We wish to determine the strain along [010] under uniaxial stress for which Al2Ga4As3P3 (Cm) has a minimum direct gap of 0.819 eV, allowing a tolerance of 0.020 eV. Each trial is a calculation with PBEsol, carried out in SIESTA. The crystal structures used here had previously been relaxed with PBE. Calculations are available only at the following settings: 0, +1, +2 and +3 %.

A first calculation at 0 % gives a value of 1.010 eV.

The first run was made at the extreme setting, and the value obtained is too high. Only settings on one side remain, so +2 % is taken next. It gives 0.866 eV.

Drawing a straight line through the two most recent points, we expect the target at roughly +2.7 %. The closest setting we can use is +3 %. It gives 0.781 eV.

No available setting meets the target of 0.819 eV. It lies between the results for the neighbouring settings +2 % and +3 %, but both fall outside the tolerance. The nearest result is that for +3 %, namely 0.781 eV, and linear interpolation places the target at about +2.6 %.

The table that follows records each of the preceding runs, listed in the order in which they were carried out.

| strain (%) | minimum direct gap (eV) |
|---|---|
| 0 | 1.010 |
| 2 | 0.866 |
| 3 | 0.781 |